Selection from crystals that contain oxygen by mean nearest-neighbour distance

For 11 crystals that contain oxygen, the aim was to find one with a mean nearest-neighbour distance of 1.78 Å, within 0.01 Å. The mean nearest-neighbour distance was obtained one candidate at a time, with PET-OMAD-S+D3(BJ) in UPET. The candidates are listed below together with their mean atomic mass, known from before.

```
candidate,mean atomic mass (u)
CrWO6 (Pm),41
AlGaIn2O6 (R3),42
SnO2 (Fd-3m),50
HfO2 (I4_1/amd),70
LiHO (P4/nmm),8
Sc2Au2Se3O3 (C2),77
Li8SnPbO8 (Amm2),28
Al2O3 (C2/m),20
YTaO4 (P2/c),56
Na2SrV4O12 (P4/nbm),28
SiGe3O8 (C2/m),31
```

For crystals that contain oxygen, a higher mean atomic mass has been found in earlier results to go mostly with a larger mean nearest-neighbour distance. The choice was guided by this.

The search was started with AlGaIn2O6, which gave 1.97 Å. To bring the result down, Li8SnPbO8 was taken next, as its mean atomic mass of 28 u is lower. It gave 1.92 Å. The result exceeded the target, and Al2O3, whose mean atomic mass was 20 u, was chosen for its lower mean atomic mass. It gave 1.78 Å. This lies within the tolerance, and the search was stopped after three runs, with this crystal as the result.